Search over biaxial strain in the (0001) plane for a target minimum direct gap in MgSiO3 (R-3)

Objective: a minimum direct gap of 6.387 eV ± 0.030 eV for MgSiO3 (R-3), reached by adjusting the biaxial strain in the (0001) plane. Method: PBEsol, run in SIESTA 5.4.2. The available settings are limited to -3, -2, -1 and 0 %, and no runs are possible in between.

Run 1 at 0 %: 5.929 eV.

Setting −1 % was chosen next. The first run, at the end of the available range, had given a value below the target, which leaves only settings on one side. The run with −1 % gives 6.220 eV.

A straight line through the two latest points meets the target near −1.6 %, so −2 % is chosen. Result: 6.366 eV.

This is within tolerance of the target, and the search ends.